Pressure as a control parameter for the mean nearest-neighbour distance of InB3As2N2 (R3m)

For InB3As2N2 (R3m), the pressure required to bring the mean nearest-neighbour distance to 1.7499 Å, within 0.0020 Å, was established by a series of LDA calculations with CP2K 2026.2. Runs can be performed only at the settings 0, 4, 8, 12 and 16 GPa, and no intermediate values are accessible.

The search was started at 16 GPa, where 1.7198 Å was found. The value obtained so far was too low. Since pressure usually brings the atoms closer together, the search moved to 8 GPa, which gave 1.7363 Å. The target is reached at about 1.4 GPa according to a straight line through the last two results. At 0 GPa, the closest available setting, 1.7554 Å was found. Linear estimation from the last two runs gives approximately 2.3 GPa. The calculation was therefore performed at 4 GPa, the nearest setting available, and gave 1.7454 Å. The search ends without a suitable setting. The target of 1.7499 Å lies between the results for the neighbouring settings 0 GPa and 4 GPa, but neither of them is within the tolerance. The closest result, 1.7454 Å, is obtained with 4 GPa. Linear interpolation between the two results places the target at approximately 2.2 GPa.

A complete list of the runs, given in the order of execution, is provided in the table below.

| pressure (GPa) | mean nearest-neighbour distance (Å) |
|---|---|
| 16 | 1.7198 |
| 8 | 1.7363 |
| 0 | 1.7554 |
| 4 | 1.7454 |